On the dependence of the elastic constant C11 of PtS (P4_2/mmc) on biaxial strain in the (001) plane

At which biaxial strain in the (001) plane does the elastic constant C11 of PtS (P4_2/mmc) reach 216.8 GPa, within 0.4 GPa? Calculations with PBEsol in Quantum ESPRESSO are used to answer this. Calculations are available at -3, -2, -1 and 0 % and at no other settings.

The first run, at 0 %, gives 211.4 GPa.
The first run was placed at one end of the range of settings, and its result came out too low. Only settings on one side are left to try, so the search moves to -2 %, which gives 217.0 GPa.
With this result inside the tolerance, the search stops here, having taken two runs.
If the runs are interpolated, the setting for exactly 216.8 GPa comes out at about -1.93 %.